# Which of the crystals of space group Pmmm had the wanted Debye temperature

Which of 15 crystals of space group Pmmm had a Debye temperature of 317 K, within 10 K? The Debye temperature was calculated for one candidate at a time with SevenNet-0 in SevenNet. Below are the candidates together with their volume per atom, as found in earlier calculations.

```
candidate    volume per atom (Å³)
KNaTaNbO6                  12.986
GeSnO4                     11.244
Co2NiPd                    12.150
Fe3Co3Pb2C2                12.055
FeCoNiRe                   11.667
Co2NiPt                    12.139
ZrGeO4                     11.704
HfSi2GeO8                   9.662
Ni2PdPt                    13.340
AlCuPd2                    14.088
Li2MgAg                    18.153
ZrNbO4                     12.829
Ti2INF2                    15.767
MnFeCoNi5                  11.108
MnInNiRh                   14.970
```

Earlier results for crystals of space group Pmmm showed that those with a larger volume per atom mostly had a lower Debye temperature, and this guided the choice.

The first candidate was GeSnO4, with a Debye temperature of 570 K. Since the value was above the target, MnInNiRh was tried next, with a larger volume per atom of 14.970 Å³. The result was 261 K. A linear estimate from the last two results pointed to a volume per atom of roughly 14.295 Å³. The closest candidate left was AlCuPd2 (14.088 Å³), which gave 263 K. With the result too low, the next pick was Ni2PdPt, whose volume per atom was smaller at 13.340 Å³. It gave 311 K. This was the crystal in question, since its value lay within the tolerance of the target.